**Search over number of layers for a target minimum direct gap of SiH (P-3m1)**

This section records a search for the number of layers at which the minimum direct gap of SiH (P-3m1) equals 2.070 eV to within 0.020 eV. All runs used rev-vdW-DF2 in VASP. I can only run the calculation at the following settings: 1, 2, 3 and 5 layers.

At 1 layer, the first run gives 2.398 eV. At the extreme setting used first, the result was too high. I therefore turned to the remaining side and ran 2 layers, which gives 2.235 eV. Since the step went the right way but stopped short, I continued to 3 layers, which gives 2.181 eV. Not yet far enough, though in the right direction. At 5 layers the result is 2.068 eV. That result lies close enough to the target of 2.070 eV, and the search stops after four runs.